Suppose we need the lattice parameter a of Sc3AlN4 (C2/m) to be 9.893 Å, to within 0.020 Å. At which share of Sc replaced by Ga does that happen? Calculations with PBE in the unnamed plane-wave code can tell us. For this question, the allowed settings are 0, 33.3, 66.7 and 100 %. A run at any other setting is not possible.

At 33.3 %, the first run comes out at 10.212 Å. That is too high. With only one run, we do not yet know which way to go, so a second run is made at 0 %. It gives 10.330 Å. This step went in the wrong direction. Turning around, we run at 66.7 % and get 10.058 Å. The direction was right, yet the step was too small. Going on to 100 % gives 9.899 Å. Since this lies within the tolerance, no further runs are needed.